Which pressure yields a Drude plasma energy of 3.62 eV (within 0.01 eV) for OsO2 (rutile)? We answer with PBEsol calculations in the unnamed code. The set of possible settings consists of 0, 5, 10 and 15 GPa and nothing in between.

The first run, at 10 GPa, gives 3.57 eV.

The result lies below the target. To find the direction, we run at 0 GPa, which yields 3.47 eV.

The linear estimate from the last two runs points to about 15.0 GPa. We run at 15 GPa, the closest available setting, and obtain 3.62 eV.

The result meets the target 3.62 eV within the tolerance, and we stop here after three runs.